Finding the share of Zn replaced by Mg that gives ZnSiN2 (P3m1) a set volume per atom

At which share of Zn replaced by Mg does the volume per atom of ZnSiN2 (P3m1) come to 10.83 Å³, within 0.02 Å³? We find out with PBE in the unnamed plane-wave code. Only a fixed set of settings is available: 0, 33.3, 66.7 and 100 %.

We start at 66.7 %. The result is 10.96 Å³. The value is too high. One run does not show which way to go, so we try 100 %. It gives 11.09 Å³. We draw a straight line through the last two results. It hits the target near 33 %. We run at 33.3 %, the closest setting, and get 10.84 Å³. This is close enough. We end the search here.